### Crystals of space group P31m: selection by minimum direct gap

Among 12 crystals of space group P31m, one is sought whose minimum direct gap lies within 0.1 eV of 0.9 eV. The minimum direct gap is obtained candidate by candidate from HSE06@PBE calculations in GPAW 26.7.0. The geometries were taken from an earlier relaxation with PBE. Each candidate's mean atomic mass, known beforehand, is given in the table below.

```
candidate      mean atomic mass (u)
Al5InSb6                      81.69
Al3GaIn2N6                    38.70
B6Sb5N                        57.31
Zn3Hg3TeSe3S2                102.21
B6As5N                        37.79
Na2LiGa3Se3S3                 49.60
Li3Al2GaO6                    20.04
AlGa5N6                       38.30
Na2SO                         23.51
Na2TeO                        47.39
B6P5N                         19.48
Ga6AsN5                       46.94
```

In earlier results for crystals of space group P31m, those with a higher mean atomic mass have mostly shown a smaller minimum direct gap. The search makes use of this.

Starting with Li3Al2GaO6, one obtains 3.0 eV.

With the result above the target, Zn3Hg3TeSe3S2 follows, having a mean atomic mass of 102.21 u, which is higher. Its result is 0.9 eV.

After two runs, Zn3Hg3TeSe3S2 gives 0.9 eV, which is within tolerance.